**How the minimum direct gap of AlN (wurtzite) depends on biaxial strain in the (0001) plane**

At what biaxial strain in the (0001) plane does the minimum direct gap of AlN (wurtzite) come to 5.135 eV, to within 0.020 eV? I looked for it with r2SCAN+D3(BJ), run in the unnamed plane-wave code. The runs are limited to -0.75, 0, +0.75 and +1.5 %.

Starting at +1.5 %, I got 4.640 eV. Since the first run already used a setting at the end of the range, there was nowhere to go but back. Its value had been too low. I moved to +0.75 %. That run gives 4.801 eV. The linear estimate from the last two runs is about -0.81 %. I used -0.75 %, the closest setting, and got 5.127 eV. That result meets the target within the tolerance. No further runs are needed.